### GeO2 (rutile): pressure required for a target change in volume per atom

Runs with rigid-ion Morse in LAMMPS are used to locate the pressure at which the change in volume per atom of GeO2 (rutile) equals -4.39 %, within 0.20 %. Runs can be set up at 4, 8, 12 and 16 GPa. Intermediate settings are not possible.

Starting at 4 GPa, the result is -1.37 %. The starting setting was the end of the available range, and its value was too high. The search can move in one direction only. Next: 12 GPa, giving -3.82 %. Right direction, too short a step. Run at 16 GPa: -4.92 %. Search ended without a match. The results for 12 GPa and 16 GPa, which are neighbouring settings, lie on either side of -4.39 %, both outside tolerance. 16 GPa is closest at -4.92 %. Interpolated setting for the target: about 14.1 GPa.

Runs, in chronological order:

```
pressure (GPa)  change in volume (%)
4                              -1.37
12                             -3.82
16                             -4.92
```